Question for this entry: at which biaxial strain in the (110) plane does the density of BaCaTi2O6 (P4/mmm) come to 4.86 g/cm³ (within 0.01 g/cm³)? I answer it with PBE runs in VASP. For this, I am restricted to runs at 0, +1.5, +3 and +4.5 %.

First setting tried: 0 %. Result: 4.96 g/cm³.

Result is too high. From physics, stretching a crystal usually lowers its density. Next I ran +3 %, and it gave 4.76 g/cm³.

Drawing a straight line through the last two points puts the target near +1.5 %. At +1.5 %, the nearest available, the result is 4.86 g/cm³.

Done. +1.5 % gives 4.86 g/cm³, close enough to 4.86 g/cm³.

The table below collects the runs from this entry in the order I ran them.

| strain (%) | density (g/cm³) |
|---|---|
| 0 | 4.96 |
| 3 | 4.76 |
| 1.5 | 4.86 |